The task is to find, among 13 crystals that contain gallium, one with a bulk modulus of 175.3 GPa ± 4.0 GPa. Candidates are calculated one by one with PET-OMAD-S in UPET 0.3.1.

Earlier calculations give the volume per atom for each candidate. They are listed below.

| candidate | structure | volume per atom (Å³) |
|---|---|---|
| TiAlGa | I4_1md | 15.26 |
| ScAl2GaN4 | P3m1 | 11.59 |
| GaCuSiSe4 | I-4 | 22.58 |
| Ga4In3Sb2As5 | R3m | 26.76 |
| Al2GaInBAs5 | R3m | 21.99 |
| Ga3SbAs2 | I-4m2 | 24.57 |
| Al4GaIn3As8 | Amm2 | 24.74 |
| Al2Ga2SbAs3 | Fmm2 | 24.23 |
| Al2GaSb2As | P3m1 | 26.79 |
| GaCu7 | P2/m | 11.72 |
| BaAl2Ga2 | Cmm2 | 22.25 |
| Sc3GaIn2N6 | P31m | 14.02 |
| YGa | Cmcm | 23.13 |

The candidates are crystals that contain gallium. In earlier results for such crystals, a larger volume per atom mostly went with a lower bulk modulus. This rule guides the search. Ga4In3Sb2As5 goes first and gives 51.7 GPa. The value is too low. So the next pick is ScAl2GaN4, whose volume per atom is smaller, at 11.59 Å³. It gives 175.2 GPa. Its value meets the target of 175.3 GPa. This is the crystal that was looked for.